Dependence of the volume per atom of AlCuO2 (R-3m) on biaxial strain in the (0001) plane

Calculations with PBEsol in Quantum ESPRESSO 7.5 are used to determine the biaxial strain in the (0001) plane at which AlCuO2 (R-3m) has a volume per atom of 10.09 Å³, within 0.01 Å³. Runs can be carried out at -0.5, 0, +0.5 and +1 %, and at no other settings.

For the first run, at -0.5 %, the value obtained is 9.84 Å³. As the result is too low and stretching a crystal usually gives it more volume, the search moves to 0 %. That run gives 9.93 Å³. Drawing a straight line through the two most recent results puts the target near +0.89 %. The closest setting that can be used, +1 %, yields 10.09 Å³. In total three runs were needed, as this result falls within the tolerance.